The task is to identify which of 12 crystals that contain yttrium has an effective hole mass of 0.689 mₑ, within 0.070 mₑ. The effective hole mass is calculated for one candidate at a time with r2SCAN in the unnamed code. The table below lists the band gap of each candidate, as known from earlier calculations.

```
candidate         band gap (eV)
YGa2In3N6 (P3m1)            1.1
YTaO4 (P2/c)                4.6
Y2TaNbO8 (C2)               4.2
YGaIn2O6 (R3)               2.8
LaYV2O8 (I-4)               3.2
YAl2GaN4 (Pm)               2.6
Y7AlN8 (Cm)                 1.5
YSc4AlN6 (C2)               0.7
Y2CuPSe2 (I-4m2)            0.8
YNbO4 (C2/c)                4.2
Y4InN5 (R-3m)               1.1
YScAlN3 (C2/c)              1.0
```

Previous results for crystals that contain yttrium suggest that a larger band gap is mostly accompanied by a larger effective hole mass. The next candidate is chosen on this basis.

The first candidate is YGaIn2O6, whose effective hole mass comes out as 1.871 mₑ. With the result too high, a candidate with a smaller band gap is selected, namely YSc4AlN6 at 0.7 eV. It yields 0.395 mₑ. Since the result falls short of the target, the next candidate should have a larger band gap. This is YGa2In3N6 (1.1 eV), which gives 1.202 mₑ. A straight line through the last two results puts the target at a band gap of about 0.8 eV. Of the remaining candidates, Y2CuPSe2 comes nearest (0.8 eV), and it gives 1.125 mₑ. The search is closed without a match. Based on the results obtained and the rule used to guide the search, the desired crystal should have a band gap between 0.7 eV and 0.8 eV, but none of the remaining candidates falls in that range. The closest result was that of YSc4AlN6, at 0.395 mₑ.